What share of Al replaced by Ga brings the band gap of Al4InN5 (R-3m) to 2.56 eV? We accept anything within 0.10 eV and find it with HSE06@PBE calculations in GPAW. The crystal structures were relaxed beforehand with PBEsol, and these calculations start from those structures. The list of possible settings is short: 0, 37.5, 62.5, 75 and 100 %. Nothing outside that list can be run.

First we try 75 %. The result is 1.82 eV. Too low so far, and one run doesn't tell us the direction. We try 62.5 % next and get 1.95 eV.

From the last two runs, a linear estimate says about 4 %. We go to 0 %, as close as we can get, and the result is 4.26 eV. If we draw a straight line through the last two points, it hits the target near 46 %. So we run at 37.5 %, the closest available setting, and get 2.57 eV. Close enough, so no further runs are needed.